# Which strain along [010] under uniaxial stress gives Cd5PbSe4S2 (Cm) the uniaxial stress we want?

Calculations with MACE-MPA-0, run in MACE, are used here to find the strain along [010] under uniaxial stress that brings the uniaxial stress of Cd5PbSe4S2 (Cm) to 0.227 GPa within 0.050 GPa. Not every setting is open to calculation. Runs can be carried out at -1.5, -0.75, +0.75 and +1.5 % only.

A first calculation is made at +1.5 %. It returns 0.451 GPa. It is well established that more stretching needs more tensile stress. Given that the current value is too high, -0.75 % is the natural next choice, and it yields -0.241 GPa. A straight line through the last two runs reaches the target at about +0.77 %. The nearest available setting is +0.75 %, which gives 0.229 GPa. Close enough: the search is complete.